It is to be determined at which pressure a mean nearest-neighbour distance of 2.70 Å ± 0.01 Å is obtained for GaInSb2 (R3m). PBE calculations are run in GPAW 26.7.0 for this. No settings other than 0, 1.5, 3 and 6 GPa are accessible for the runs.

The first run is made at 3 GPa, and 2.68 Å is obtained. Because pressure usually brings the atoms closer together, a value that is too low indicates on which side the next setting should lie. The setting 0 GPa was taken and yielded 2.73 Å.

Linear estimation from the last two runs points to about 1.8 GPa, so 1.5 GPa is used as the nearest setting. This yields 2.70 Å. The target of 2.70 Å is reached within the tolerance. No further settings were tried.